Calculations with PBE in GPAW are used to find the biaxial strain in the (0001) plane at which Si6GeC5 (P31m) has a density of 3.41 g/cm³, within 0.01 g/cm³. No settings other than -2, -1, 0, +1 and +2 % can be used for runs.

The initial calculation is performed at 0 % and yields 3.47 g/cm³. Because stretching a crystal usually lowers its density, and the value so far is too high, the search was moved to +2 %. A value of 3.35 g/cm³ was found.

By linear estimate, the target should be reached at about +1.0 %. The next run is therefore made at +1 %, which gives 3.41 g/cm³. The result is close enough to 3.41 g/cm³, so the search is ended. In total, three runs were made.